At which share of Si replaced by Ge does the volume per atom of ZrHfCo4Si4 (Cmmm) reach 14.21 Å³, within 0.06 Å³? We answer this with WC calculations in SIESTA. The choice is restricted to the settings 0, 25, 50, 75 and 100 %, since runs are possible at these values only.

We start at 100 %, which gives 14.33 Å³. Next came 75 %, which gave 14.04 Å³. It was chosen because the first run, made at the outermost setting, had produced a value that was too high, leaving only the settings on one side. No available setting works here. The neighbouring settings 75 % and 100 % bracket the target of 14.21 Å³, yet both miss it by more than the tolerance. The closest result comes from 100 %, at 14.33 Å³. Drawing a straight line between the two results puts the target at roughly 90 %.